# A scan over the strain along [001] under uniaxial stress to reach a wanted minimum direct gap for ZrHf2TiO8 (Cm)

We want to find the strain along [001] under uniaxial stress that brings the minimum direct gap of ZrHf2TiO8 (Cm) to 3.12 eV, give or take 0.01 eV, using PBEsol in VASP 6.6.1. Runs can be done at -1.5, 0, +1.5 and +3 %, but not at any setting in between or beyond.

The first run, at +1.5 %, gives 3.06 eV. That is too low, and one run does not show which way to go, so a second run is made at -1.5 %. It gives 3.19 eV. Drawing a straight line through the last two points puts the target near +0.1 %, so we run at 0 %, the closest setting available, and get 3.12 eV. That is close enough to the target of 3.12 eV, so the search ends after three runs.

For reference, here are all the runs in the order they were carried out.

\begin{tabular}{lr}
\hline
strain (\%) & minimum direct gap (eV) \\
\hline
1.5 & 3.06 \\
-1.5 & 3.19 \\
0 & 3.12 \\
\hline
\end{tabular}